For GaPt2Bi (Pmmn), the biaxial strain in the (001) plane is varied until the density is 14.43 g/cm³ within 0.01 g/cm³. Each run is a PBEsol calculation in VASP. Calculations are available at -3, -2, -1 and 0 % and at no other settings.

At 0 % the result is 14.27 g/cm³. Current result too low, and stretching a crystal usually lowers its density, so the search moves to −1 %. Result: 14.33 g/cm³. By a straight line through the last two points, the target lies at about −2.7 %. The run at −3 %, the closest setting available, gives 14.42 g/cm³. Target reached within the tolerance after three runs, so no further runs are needed.